A target density of states near the Fermi level: choosing among crystals that contain lanthanum

Suppose we need a density of states near the Fermi level of 0.64 states/eV per atom, within 0.01 states/eV per atom, and have 9 crystals that contain lanthanum to choose from. Using PW91 in GPAW, we calculate the density of states near the Fermi level of one candidate after another.

The mean atomic mass of every candidate is already known:

```
candidate         mean atomic mass (u)
LaH2 (fluorite)                  46.98
LaCu2 (P6/mmm)                   88.67
LaTe (rock salt)                133.25
LaGa2 (P6/mmm)                   92.79
LaSi2 (P6/mmm)                   65.03
LaZn (CsCl type)                102.14
LaPb2 (P6/mmm)                  184.44
LaSe (rock salt)                108.94
LaS (rock salt)                  85.48
```

Among crystals that contain lanthanum, a higher mean atomic mass mostly goes with a higher density of states near the Fermi level, according to earlier results. This helps us choose.

Candidate one is LaPb2, and its density of states near the Fermi level is 0.73 states/eV per atom.

To come down, we choose LaSe, whose mean atomic mass is lower, at 108.94 u. Its result is 0.64 states/eV per atom.

This is the crystal we were looking for.